### Effective hole mass across crystals that contain germanium

I used LDA (VWN) in FLEUR to find which of 9 crystals that contain germanium reaches an effective hole mass of 1.88 mₑ. The tolerance was 0.07 mₑ, and each run covered one candidate. The crystal structures had been relaxed beforehand with rev-vdW-DF2, a different method from the one used here. The band gap of every candidate is already known from earlier calculations. I have listed them below.

| candidate | structure | band gap (eV) |
|---|---|---|
| Ge3SnSe4 | Pm | 0.536 |
| Zn2GeO3 | P3m1 | 0.637 |
| GeSnTeS | R3m | 0.329 |
| GeBi4Te7 | P-3m1 | 0.356 |
| Ge2TeS | R3m | 0.510 |
| Ge3PbTe3S | Pm | 0.337 |
| Sc4GeTe7 | P-3m1 | 0.345 |
| Lu2Ge2O5 | P-3m1 | 0.648 |
| GeSnO2 | P4/nmm | 0.869 |

For crystals that contain germanium, earlier results link the two properties. Those with a larger band gap mostly have a larger effective hole mass. I picked candidates on that basis.

1. I started with Ge3PbTe3S, which gives 0.85 mₑ.
2. Too low, so I picked Zn2GeO3, whose band gap is larger at 0.637 eV. Its result is 1.89 mₑ.

So this is the crystal that meets 1.88 mₑ.